The task is to find, among 12 crystals that contain zirconium, a crystal with a bulk modulus of 183.70 GPa, to within 6.00 GPa. Each candidate is calculated separately with PET-OMat-S in UPET. The following table gives the formation energy of the candidates, taken from earlier calculations.

\begin{tabular}{lrr}
\hline
candidate & structure & formation energy (eV/atom) \\
\hline
ZrHf6TiN8 & Fm-3m & -1.799 \\
ZrHfN2 & I4\_1/amd & -1.815 \\
ZrHfTi2Cr8 & P3m1 & -0.071 \\
ZrHfMoN3 & P-3m1 & -1.280 \\
Zr3Ag4Ge2 & P-62m & -0.331 \\
ZrNiSiGe & Pmn2\_1 & -0.504 \\
ZrB2 & P6/mmm & -0.995 \\
ZrCoP & half-Heusler & -0.999 \\
ZrNb7N8 & P2/m & -1.043 \\
Zr3HfN4 & P4/mmm & -1.815 \\
ZrHf5N8 & R-3m & -1.699 \\
ZrSi7C8 & P3m1 & -0.143 \\
\hline
\end{tabular}

Earlier results for crystals that contain zirconium suggest a rule. Those with a higher formation energy mostly show a lower bulk modulus, and this steers the choice. The first candidate is ZrHfN2. Its bulk modulus comes out as 243.77 GPa. This is too high, so the next candidate has a higher formation energy: ZrNb7N8, with −1.043 eV/atom. It gives 276.54 GPa. Against expectation, ZrNb7N8 moved the result away from the target. The formation energy alone does not decide, and the search continues. Since the value is above the target, the next choice is ZrHfTi2Cr8, whose formation energy is higher at −0.071 eV/atom. The result is 182.47 GPa. With this result the target of 183.70 GPa is met, and the search among the crystals is complete.